Among 11 crystals of four elements, which one has an effective electron mass of 0.201 mₑ, within 0.050 mₑ? Calculations with PBE in CP2K check one candidate at a time. The structures come from an earlier relaxation with PBEsol.

The minimum direct gap of every candidate is known from earlier calculations. Here they are.

| candidate | minimum direct gap (eV) |
|---|---|
| HfSnPb3O7 (I4mm) | 2.030 |
| Ba3Zr2SnO9 (P4/mmm) | 2.875 |
| AlGa7As5P3 (Cm) | 0.942 |
| KHf2BiO6 (Pmm2) | 3.337 |
| AlGaCu2O4 (Pnnm) | 1.320 |
| AlInCdO4 (R3m) | 1.158 |
| Zr2HfSiO8 (Pmm2) | 1.760 |
| ZnCdHgS3 (P3m1) | 0.575 |
| Ca2TaBiO6 (Pmm2) | 1.968 |
| ZrHfPb2O6 (I4mm) | 2.588 |
| AlGa4In2P7 (Imm2) | 1.354 |

For crystals of four elements, those with a larger minimum direct gap mostly have a larger effective electron mass. This guides the choice.

First candidate: Ca2TaBiO6. Result: 2.271 mₑ.

This is too high, so we need a smaller minimum direct gap. ZnCdHgS3 has 0.575 eV. Its result is 0.085 mₑ.

Draw a straight line through the last two results. It meets the target at a minimum direct gap of about 0.649 eV. So we try AlGa7As5P3, whose minimum direct gap is 0.942 eV. It gives 0.080 mₑ.

This is further from the target, not closer. So the minimum direct gap is not the only factor. We go on with the search after AlGa7As5P3. Since the value lies below the target, the search moves to a larger minimum direct gap and takes AlInCdO4 (1.158 eV), which yields 0.227 mₑ.

This crystal fits. The search stops here.